The task is to find, among 14 films with (110) faces, one with an ionisation energy of 4.575 eV, within 0.060 eV. Candidates are calculated one by one with revPBE in GPAW 26.7.0. Structure relaxation was done separately, with PBE. Below are the candidates with their band gap, taken from earlier calculations.

| candidate | crystal structure | film | band gap (eV) |
|---|---|---|---|
| PbTe(110) | rock salt | 11.6 Å | 0.39 |
| TiPtSi(110) | half-Heusler | 10.4 Å | 0.16 |
| Ga2SbP(110) | – | 9 Å, P at the surface | 0.42 |
| InAgS2(110) | I-42d | 8.4 Å | 1.24 |
| AlCuTe2(110) | I-42d | 8.6 Å | 1.02 |
| CdSe(110) | zinc blende | 6.6 Å | 1.53 |
| GaSb(110) | zinc blende | 13.2 Å | 0.51 |
| CuBr(110) | zinc blende | 12.1 Å | 1.58 |
| GaCuS2(110) | I-42d | 5.7 Å | 1.09 |
| SiGeSn2(110) | C2/m | 12.2 Å, H-capped | 0.88 |
| SiO2(110) | C222_1 | 4.4 Å | 5.89 |
| CdTe(110) | zinc blende | 9.4 Å | 1.54 |
| GaP(110) | zinc blende | 11.7 Å | 1.28 |
| SrCO3(110) | Pnma | 11.2 Å | 3.47 |

We rely on a trend seen in films with (110) faces. There, the ionisation energy is mostly higher when the band gap is larger. The trend applies only to films with (110) faces. AlCuTe2(110) is calculated first and gives 4.678 eV. Too high. Next comes GaSb(110), whose band gap is smaller at 0.51 eV. Its result is 4.272 eV. A linear estimate from the last two results points to a band gap of about 0.89 eV. The closest candidate left is SiGeSn2(110), with 0.88 eV. Its result is 4.568 eV. This crystal meets the target. No further candidates are needed.